## Screening crystals that contain molybdenum for a wanted mean nearest-neighbour distance

Among 10 crystals that contain molybdenum, which one has a mean nearest-neighbour distance of 2.417 Å, within 0.010 Å? We calculate the mean nearest-neighbour distance one candidate at a time with PBE+D3(BJ) in VASP 6.6.1. For every candidate the mean atomic mass is already known, and here it is:

| candidate | mean atomic mass (u) |
|---|---|
| ZrMoTeS3 (P3m1) | 68.5 |
| Mo3SnTe8 (Pm) | 118.9 |
| Mo2SeS3 (Cm) | 61.2 |
| Re2Mo2Se3S5 (Pm) | 80.1 |
| Ta2NbMoSe8 (P3m1) | 98.5 |
| Mo2Sn2SeS7 (P3m1) | 61.1 |
| Mo2Sn2TeSe7 (Pm) | 92.5 |
| TaMoS4 (P-3m1) | 67.5 |
| Mo2Se3S (P-6m2) | 76.8 |
| LiMo3Te6 (P-3m1) | 106.0 |

For crystals that contain molybdenum, earlier results show that the mean atomic mass and the mean nearest-neighbour distance mostly rise together, with a higher mean atomic mass going along with a larger mean nearest-neighbour distance, and that guides the search.

Our first pick is Mo2Sn2TeSe7. It comes out at 2.590 Å.

The result is too high, so a crystal with a lower mean atomic mass comes next: TaMoS4, with a mean atomic mass of 67.5 u. It gives 2.433 Å.

We're above the target, so we pick Mo2SeS3, whose mean atomic mass of 61.2 u is lower. That gives 2.419 Å.

That settles it: this crystal is the one we were looking for.